At what biaxial strain in the (111) plane does the density of CsHgF3 (cubic perovskite) reach 6.72 g/cm³, within 0.01 g/cm³? We answer this with r2SCAN calculations in GPAW 26.7.0. The calculations can be done at -3.6, -2.4, -1.2 and 0 %. No other settings are available.

The first try is at 0 %, and it gives 6.66 g/cm³.

The last value was too low. Since stretching a crystal usually lowers its density, the right move is toward -2.4 %. The result there is 6.78 g/cm³.

From the last two runs, a linear estimate puts the target at about -1.2 %. We take -1.2 %, the closest available. It gives 6.72 g/cm³.

That falls within the tolerance. We are done after three runs.